Which of 8 crystals that contain platinum has a formation energy of −0.557 eV/atom, within 0.030 eV/atom? We calculate the formation energy one candidate at a time with WC in Quantum ESPRESSO 7.5.

For each candidate, the volume per atom is already known from earlier calculations:

```
candidate	structure	volume per atom (Å³)
PtRu7	P-6m2	13.7
Ni2Pt	CdI2 type	12.4
LiMgPtSn	F-43m	16.7
MnPt	CsCl type	14.6
Ga2Pt	antifluorite	17.4
TiPt3	Cu3Au type	14.9
NiPtRu2	P3m1	13.3
TaPt3	Cu3Au type	15.5
```

We are guided by a trend from earlier results for crystals that contain platinum: a larger volume per atom mostly comes with a lower formation energy. We start with MnPt, which gives −0.240 eV/atom. The value is above the target. The next candidate should have a larger volume per atom. TaPt3 has 15.5 Å³, and it gives −0.553 eV/atom. This is the crystal we were after, which completes the search.